### Tuning the band gap of AlGa4In3P8 (Pm) by shear strain between [100] and [010]

At which shear strain between [100] and [010] does the band gap of AlGa4In3P8 (Pm) reach 0.926 eV, within 0.007 eV? Calculations with LDA in SIESTA answer the question. Before these calculations, the structures were relaxed with a different method, r2SCAN. Calculations are available only at 0, +2.25, +4.5 and +6.75 %.

A first run at 0 % yields 0.958 eV. At the first setting, which lies at the edge of the range, the value was too high. The search continues on the only side left, with +4.5 %, and the result is 0.878 eV. On a straight line through the last two runs, the target falls at roughly +1.8 %. The next run is therefore at +2.25 %, which gives 0.931 eV. The target is reached within the tolerance, and the search finishes here.

Each of the runs described so far appears in the table below, in the order in which it was carried out.

```
strain (%)  band gap (eV)
0                   0.958
4.5                 0.878
2.25                0.931
```